The biaxial strain in the (001) plane at which the minimum optical phonon frequency of ZrSiO4 (I4_1/amd) reaches 146 cm⁻¹, within 2 cm⁻¹, is sought by calculations with PBEsol in VASP. No settings other than -1, 0, +1 and +2 % were considered in the runs.

At 0 %, the first run yields 124 cm⁻¹. The value is too low. Since one run does not show which way to go, a second run is made at +2 %, giving 145 cm⁻¹. The target of 146 cm⁻¹ is met within the tolerance, and the search is stopped.